A minimum optical phonon frequency of 16 cm⁻¹, with a tolerance of 4 cm⁻¹, is to be found among 10 crystals of space group P1. Each candidate is calculated separately with PET-OMat-S in UPET. From earlier calculations, mean nearest-neighbour distance is available for every candidate and is given in the table below.

```json
[
  {"candidate": "K2Li8NbVO10", "mean nearest-neighbour distance (Å)": 1.980},
  {"candidate": "Mg3Si2Ge2SnN8", "mean nearest-neighbour distance (Å)": 1.881},
  {"candidate": "Mg4HfSi2SnN8", "mean nearest-neighbour distance (Å)": 1.879},
  {"candidate": "PtPb3P2", "mean nearest-neighbour distance (Å)": 2.555},
  {"candidate": "Al4Sb2AsP", "mean nearest-neighbour distance (Å)": 2.492},
  {"candidate": "In4Sb2AsP", "mean nearest-neighbour distance (Å)": 2.684},
  {"candidate": "SiPb11", "mean nearest-neighbour distance (Å)": 3.274},
  {"candidate": "Zn2HgSe3", "mean nearest-neighbour distance (Å)": 2.497},
  {"candidate": "TlAgTeS", "mean nearest-neighbour distance (Å)": 2.627},
  {"candidate": "Li4SiGeS6", "mean nearest-neighbour distance (Å)": 2.237}
]
```

Earlier results for crystals of space group P1 indicate that those with a larger mean nearest-neighbour distance mostly have a lower minimum optical phonon frequency, and the choice was guided by this.

A first calculation for Zn2HgSe3 yields 26 cm⁻¹. As the result is above the target, PtPb3P2 was chosen next for its larger mean nearest-neighbour distance (2.555 Å). This gives 28 cm⁻¹. Against expectation from mean nearest-neighbour distance, the result for PtPb3P2 is further off. Thus mean nearest-neighbour distance is not all that counts, and the search proceeds. To bring the result down, In4Sb2AsP was tried, having a larger mean nearest-neighbour distance of 2.684 Å. It gives 32 cm⁻¹. The rule of thumb fails for In4Sb2AsP, whose result is further from the target. This shows that mean nearest-neighbour distance is not the whole story, and the search continues. To bring the result down, SiPb11 was tried, having a larger mean nearest-neighbour distance of 3.274 Å. It gives 17 cm⁻¹. The search therefore stops here, since this is the crystal that was sought.